Among 10 crystals of space group C2/m that contain platinum, the search looks for one with a maximum atomic spin moment of 2.67 μB, within 0.04 μB. Each candidate is calculated separately with PBE in SIESTA 5.4.2. The table below collects the volume per atom of all candidates, as obtained in earlier calculations.

| candidate | volume per atom (Å³) |
|---|---|
| Fe3CoPt4 | 13.95 |
| Fe4NiPtIr2 | 13.06 |
| CoPt2Rh | 14.35 |
| Fe4NiPd2Pt | 13.33 |
| CrPtO2 | 11.26 |
| PtMoPb2H12 | 12.08 |
| Co2NiPdPt2 | 13.41 |
| Ca2VPtO6 | 11.35 |
| FePt3 | 14.99 |
| Fe4Co2NiPt | 12.09 |

The choice of candidate follows a trend from earlier results for crystals of space group C2/m that contain platinum: where the volume per atom is larger, the maximum atomic spin moment is mostly larger as well. First calculated is Ca2VPtO6. Its maximum atomic spin moment comes out as 0.91 μB. The result lies below the target. Next is FePt3, whose volume per atom of 14.99 Å³ is larger, and the calculation gives 3.23 μB. From the last two results, a linear estimate puts the target at about 14.11 Å³ in volume per atom. Among those left, Fe3CoPt4 is nearest at 13.95 Å³, and its result is 3.06 μB. To lower the result, the search moves to a smaller volume per atom, choosing Fe4NiPd2Pt (13.33 Å³). Its result is 2.90 μB. The linear estimate from the last two results is a volume per atom of about 12.44 Å³. The closest remaining candidate is Fe4Co2NiPt, with 12.09 Å³. It gives 2.68 μB. The result is close enough to the target, and the search stops at this crystal.